# Target volume per atom of GaS (P6_3/mmc): scan in strain along [1-100] under uniaxial stress

At which strain along [1-100] under uniaxial stress does GaS (P6_3/mmc) reach a volume per atom of 21.56 Å³, within 0.02 Å³? This is determined by calculations with PBE+D3(BJ) in VASP. Calculations are available only at -1.5, -0.75, 0, +0.75 and +1.5 %.

The first run, at +1.5 %, gives 21.66 Å³. The current value is too high. Since stretching a crystal usually gives it more volume, the next setting is +0.75 %, which gives 21.55 Å³. This is within the tolerance, and the search ends. Interpolating between the calculated points gives about +0.818 % for exactly 21.56 Å³.